### Searching among crystals that contain indium for a crystal with a prescribed c-axis product of resistivity and mean free path

We search 10 crystals that contain indium for a crystal with a c-axis product of resistivity and mean free path of 130.20 ×10⁻¹⁶ Ω m², accepting deviations up to 0.40 ×10⁻¹⁶ Ω m². Each candidate is calculated separately with PBE in VASP 6.6.1. Values of the volume per atom from earlier calculations are available for all candidates and are listed below.

| candidate | structure | volume per atom (Å³) |
|---|---|---|
| In3Au | P4/mmm | 24.67 |
| InSn | P4/nmm | 28.08 |
| In3NiCu | P3m1 | 19.04 |
| InCuAuSn | P3m1 | 21.23 |
| In2Cu | CdI2 type | 21.39 |
| TaInO2 | P-6m2 | 14.38 |
| InCo2Sb | P-6m2 | 17.53 |
| InSn3 | I4/mmm | 27.87 |
| In2Ni3Au | P-3m1 | 15.12 |
| InAuPd3Sn | P3m1 | 17.62 |

Since earlier results for crystals that contain indium show a smaller c-axis product of resistivity and mean free path mostly accompanying a larger volume per atom, this relation serves as a guide in the search.

We begin with InAuPd3Sn, and the calculation gives 11.33 ×10⁻¹⁶ Ω m².

The result is below the target, so we continue with In2Ni3Au, a candidate with a smaller volume per atom (15.12 Å³), and obtain 11.24 ×10⁻¹⁶ Ω m².

The calculation for In2Ni3Au does not follow the rule of thumb and leaves the value further from the target. The volume per atom is therefore not the sole factor, and the search continues. Because the last result is too low, we move to TaInO2, whose volume per atom of 14.38 Å³ is smaller. The calculation yields 130.42 ×10⁻¹⁶ Ω m².

This lies within the tolerance around the target of 130.20 ×10⁻¹⁶ Ω m², so this crystal is the one sought, found after three runs.